## How we set the volume per atom of Ge3SnTe4 (R-3m) by changing the biaxial strain in the (10-10) plane

We wanted to find the biaxial strain in the (10-10) plane at which Ge3SnTe4 (R-3m) had a volume per atom of 28.758 Å³, give or take 0.040 Å³. For that we ran PET-OMat-S in UPET 0.3.1. Only the settings 0, +0.8, +1.6 and +2.4 % are admissible for the calculations.

Our first try was at 0 %, which came out at 28.450 Å³. At this point the value was too low. We knew that stretching a crystal usually gives it more volume, so we moved to +0.8 %, which gave 28.730 Å³. That fell inside the tolerance, and we were done after two runs.